# Locating the biaxial strain in the (0001) plane at which Ga4InSb3P2 (R3m) reaches a target in-plane stress

At which biaxial strain in the (0001) plane does the in-plane stress of Ga4InSb3P2 (R3m) reach 1.925 GPa, within 0.200 GPa? This is answered with PBEsol calculations in VASP 6.6.1. Runs are available only at -1.5, -0.75, +0.75 and +1.5 %.

Starting at +0.75 %, the calculation gives 0.942 GPa.

The value is too low. Since more stretching needs more tensile stress, the next setting is +1.5 %, which gives 1.830 GPa. The result lies within tolerance. Total: two runs.